## RuSe2 (Pnnm): finding the strain along [010] under uniaxial stress that gives a target mean nearest-neighbour distance

At which strain along [010] under uniaxial stress does the mean nearest-neighbour distance of RuSe2 (Pnnm) come to 2.4076 Å, within 0.0020 Å? This is determined here by calculations with PBEsol, carried out in VASP. Runs can be performed at -2.4, -1.6, -0.8 and 0 %, and at no settings in between.

At 0 %, the first calculation gives a value of 2.4397 Å. At this point the result is too high. It is known that stretching a crystal usually moves its atoms apart. This points the search toward -1.6 %, where the value is 2.4187 Å.

A linear estimate from the last two results places the target near -2.45 %, so the next run is at -2.4 %, the closest available setting. It yields 2.4089 Å. The value of 2.4089 Å at -2.4 % satisfies the target of 2.4076 Å, and the search is complete after three runs.

Each run mentioned above appears in the table that follows, in the order in which it was performed.

```
strain (%)  mean nearest-neighbour distance (Å)
0                                        2.4397
-1.6                                     2.4187
-2.4                                     2.4089
```